The aim is to find, among 11 crystals of space group I4/m that contain selenium, a crystal with a mean nearest-neighbour distance of 2.6287 Å, allowing 0.0400 Å. Calculations with r2SCAN in VASP are done for one candidate after another. We start from the mean atomic mass of the candidates, which is known and listed here.

```
candidate,mean atomic mass (u)
Sr2NiSeO6,40.89
Ag4TeSe5,95.39
Nb5Se4,86.71
Ba2CuTeSe6,93.96
Ba5TeSe4,113.01
Sr2CuSeO6,41.38
Cu4TeSe5,77.66
In6TeSe2S12,64.72
Ca5TeSe4,64.39
Mg5TeSe4,56.50
Ti5Se4,61.69
```

Among crystals of space group I4/m that contain selenium, a higher mean atomic mass has mostly gone together with a larger mean nearest-neighbour distance in earlier results, and the search makes use of this.

1. Starting with Ba5TeSe4, we obtain a mean nearest-neighbour distance of 3.2987 Å.
2. Being above the target, this result leads us to Cu4TeSe5, which has a lower mean atomic mass of 77.66 u. The calculation returns 2.5661 Å.
3. From a linear estimate based on the last two results, the target should lie at a mean atomic mass near 80.68 u. The nearest remaining candidate, Nb5Se4 at 86.71 u, gives 2.6371 Å.

The search thus ends with this crystal, which matches the target of 2.6287 Å within the tolerance. In total it took three runs.